I looked for the pressure that brings the volume per atom of HgTe (P3_221) to 31.0 Å³, within 0.1 Å³, using MACE-MPA-0 in MACE 0.3.16. The calculations can only be done at 0, 0.5, 1 and 2 GPa. Any answer has to come from that set.

At 0 GPa, the first calculation comes out at 33.4 Å³. The value so far is too high. Since pressure lowers the volume per atom, the next setting to try is 0.5 GPa, which gave 32.6 Å³. That moved the right way but not far enough, so the next run is further on, at 2 GPa. It gives 31.0 Å³. That sits within the tolerance of the target, so no further runs are needed. Total: three runs.

The table below gathers every run from the steps above, in chronological order.

| pressure (GPa) | volume per atom (Å³) |
|---|---|
| 0 | 33.4 |
| 0.5 | 32.6 |
| 2 | 31.0 |